The question is which of 12 crystals of space group Cm has a formation energy of −2.50 eV/atom. A tolerance of 0.07 eV/atom is allowed. Each candidate is calculated one at a time with SevenNet-0 in SevenNet. For every candidate, the mean atomic mass is already known. It is listed below.

| candidate | mean atomic mass (u) |
|---|---|
| In2SiSnO7 | 44.40 |
| Sn4Te3SeS4 | 88.74 |
| AlIn5P6 | 65.58 |
| Fe2CoPdB2 | 49.78 |
| Mg2ZnCd2O5 | 41.88 |
| AlIn5As3N3 | 72.32 |
| YScB2N4 | 26.44 |
| Mg2SiGeO6 | 24.53 |
| AlGaIn2P4 | 56.28 |
| Al4GaB3Sb8 | 74.01 |
| Hf3Nb3CrN7 | 68.87 |
| TiTaNbAl9 | 47.05 |

We limit the rule to crystals of space group Cm. For these, earlier results show that a higher mean atomic mass mostly means a higher formation energy. The next candidate is chosen accordingly.

The first calculation is for AlIn5As3N3. It yields −0.06 eV/atom.

This is too high. So a crystal with a lower mean atomic mass comes next. That is Mg2SiGeO6, with a mean atomic mass of 24.53 u. It gives −2.48 eV/atom.

This crystal meets the target of −2.50 eV/atom. The search stops here.